The question is which strain along [100] under uniaxial stress gives TiNbVN3 (Imm2) a volume per atom of 9.87 Å³, with a tolerance of 0.01 Å³. SevenNet-l3i5 calculations in SevenNet 0.13.0 settle it. Only the settings -1.5, 0, +1.5 and +3 % are available for calculation, and no values in between can be run.

A first run at 0 % yields 9.80 Å³. It is known that stretching a crystal usually gives it more volume. Because the current value is too low, the next run used +1.5 % and obtained 9.84 Å³.

The last two runs, joined by a straight line, point to about +2.6 %. At +3 %, the nearest available setting, the result is 9.87 Å³. That result is within the tolerance, and the search stops after three runs.